## A beginner's guide to choosing among crystals of space group Immm by maximum zone-centre phonon frequency without LO shift

The task is to pick, from 12 crystals of space group Immm, the one whose maximum zone-centre phonon frequency without LO shift is 111.3 cm⁻¹ within 20.0 cm⁻¹. We work through the candidates one by one, using PET-OMAD-S in UPET.

The following table collects the volume per atom of each candidate from earlier calculations.

```
candidate	volume per atom (Å³)
InCd3	22.59
VPd2	13.84
GaIn3Te3Se	26.91
Hf2Nb3CN4	11.01
W2MoSi6	13.34
Ba3Se2S	34.16
NbMo3SiC3	11.76
NbW2C3	10.52
Ca2CuO3	12.22
Hf3C2N	11.95
NiCu2	10.92
YAl4N5	9.65
```

Among crystals of space group Immm, earlier results show that the maximum zone-centre phonon frequency without LO shift is mostly lower when the volume per atom is larger. This guides our choice of candidate. We start with VPd2. The calculation gives 234.0 cm⁻¹. To bring the value down toward the target, we try InCd3, with a larger volume per atom of 22.59 Å³. The result is 117.2 cm⁻¹. We are now close enough to the target of 111.3 cm⁻¹, and this crystal is the one we wanted.